For CuPd (CsCl type), the pressure is sought at which the volume per atom equals 13.29 Å³ within 0.05 Å³. All runs use MACE-MPA-0 in MACE. Calculations are available only at the following settings: 0, 3, 6 and 12 GPa.

Starting at 0 GPa yields 13.81 Å³. So far the result is too high, and pressure lowers the volume per atom. The search therefore moves to 6 GPa, which gives 13.30 Å³. Here the result is close enough to 13.29 Å³ to fall within the tolerance, which ends the search.